**Biaxial strain in the (001) plane required for a given density of In4Te2SeS (I-4m2)**

At which biaxial strain in the (001) plane does the density of In4Te2SeS (I-4m2) equal 6.17 g/cm³, within 0.03 g/cm³? PBEsol calculations in SIESTA 5.4.2 are used to answer this. Runs are available at 0, +1.5, +3 and +4.5 % and at no intermediate or further settings.

Starting at 0 %, the calculated value is 6.37 g/cm³.

So far the result is too high. From physics, stretching a crystal usually lowers its density. Accordingly, +1.5 % was run next, and it gave 6.24 g/cm³.

A linear estimate from the last two results gives about +2.3 %. The closest setting that can be used is +3 %, and it gives 6.11 g/cm³.

The target of 6.17 g/cm³ lies between the results for +1.5 % and +3 %, which are neighbouring settings, but neither result is within the tolerance. The closest is +3 %, with 6.11 g/cm³. A straight line between the two results reaches the target at about +2.3 %.